### Finding a crystal with a chosen band gap among crystals that contain gallium

The question in this section is which of 10 crystals that contain gallium has a band gap of 1.13 eV, to within 0.06 eV. The band gap was calculated one candidate at a time with LDA in CP2K. Before these calculations, the structures were relaxed using a different method, PBEsol. The following table lists the known mean atomic mass of each candidate.

| candidate | structure | mean atomic mass (u) |
|---|---|---|
| Al2Ga2InN5 | Cm | 37.83 |
| Al2Ga3InN6 | P3m1 | 38.50 |
| AlGa2BAs4 | P3m1 | 59.62 |
| AlGa3SbAsP2 | Pmm2 | 61.85 |
| AlGaAg2S4 | Ama2 | 55.09 |
| AlGa2In2As5 | R3m | 77.07 |
| Al4GaInN6 | P3m1 | 31.38 |
| AlGa3SbAsP2 | Aem2 | 61.85 |
| ScGa3In2N6 | Cm | 47.32 |
| AlGa3P4 | Pmm2 | 45.01 |

In earlier results for crystals that contain gallium, the mean atomic mass and the band gap mostly move in opposite directions, with a higher mean atomic mass going with a smaller band gap, and this guided the choice.

For the first candidate, Al2Ga2InN5, the band gap is 1.65 eV.

Since the result is too high, I moved to ScGa3In2N6, whose mean atomic mass is higher at 47.32 u, and this gives 1.17 eV.

Since this is within the tolerance, the search ended here with the crystal that was being looked for, having needed two runs.